For HgTe (zinc blende), the question is which share of Te replaced by Se yields a longitudinal speed of sound of 2.781 km/s within 0.010 km/s. Calculations with Stillinger-Weber, carried out in LAMMPS, provide the answer. Calculations are available only at the following settings: 0, 25, 50, 75 and 100 %.

At 100 %, the initial run returns 3.050 km/s.

With the extreme setting already giving too high a value, the search can only proceed in one direction. The next run therefore uses 50 %, and the value it gives is 2.881 km/s.

A linear estimate from the last two results places the target near 20 %. We therefore run at 25 %, the closest available setting, and obtain 2.820 km/s.

Fitting a straight line to the last two results gives an estimate of about 9 %. The nearest available choice is 0 %, where the calculation returns 2.759 km/s.

The settings 0 % and 25 % are neighbours in the available range, and the target of 2.781 km/s lies between their results, yet neither result falls within the tolerance. The closest is 0 %, with 2.759 km/s. A straight line between the two results would reach the target at about 9 %.

All runs mentioned in this section appear in the table below, listed chronologically.

| share replaced (%) | longitudinal speed of sound (km/s) |
|---|---|
| 100 | 3.050 |
| 50 | 2.881 |
| 25 | 2.820 |
| 0 | 2.759 |